Screening crystals of space group Cm that contain sulfur for a target shear modulus

We have 10 crystals of space group Cm that contain sulfur and want one with a shear modulus of 11.5 GPa, allowing 0.9 GPa. Calculations with PET-OMat-S+D3(BJ) in UPET are made for one candidate at a time. Earlier calculations have already provided the formation energy for all candidates. They are collected in the following table.

| candidate | formation energy (eV/atom) |
|---|---|
| ZnCd5SeS5 | -0.6796 |
| ZrHf3SeS7 | -1.6531 |
| W4TeSe6S | -0.5344 |
| Mo2TeSeS2 | -0.7285 |
| W5Se4S6 | -0.7916 |
| BiSbSe2S | -0.3523 |
| W2Mo2SeS7 | -0.9319 |
| In6TeSe3S2 | -0.4871 |
| In4Te3S3 | -0.4258 |
| Ga5InSe4S2 | -0.5858 |

We let earlier results for crystals of space group Cm that contain sulfur guide the choice. In those, a higher formation energy mostly came with a lower shear modulus. We begin with In6TeSe3S2, for which the calculation gives 14.2 GPa. Since we are above the target, we choose a crystal with a higher formation energy. In4Te3S3, at -0.4258 eV/atom, gives 12.0 GPa. This value is within the tolerance, so this crystal is the one we wanted.